## Setting the volume per atom of InAlN2 (I-42d) by varying the biaxial strain in the (001) plane

Sought: the biaxial strain in the (001) plane that brings the volume per atom of InAlN2 (I-42d) to 12.745 Å³, within 0.010 Å³. Each run uses PBEsol+D3(BJ) in GPAW 26.7.0. The choice is limited to 0, +1.2, +2.4 and +3.6 %, since calculations are possible at these settings and at no others.

The first run, at 0 %, gives 12.500 Å³. It is known that stretching a crystal usually gives it more volume. Because the current value is too low, the next run used +1.2 % and obtained 12.600 Å³. By a straight line through the last two runs, the target lies at about +2.9 %. Taking the nearest setting, +2.4 %, the result is 12.683 Å³. A straight line through the last two runs reaches the target at about +3.3 %. The nearest available setting, +3.6 %, gives 12.748 Å³. That result is within the tolerance, and the search stops after four runs.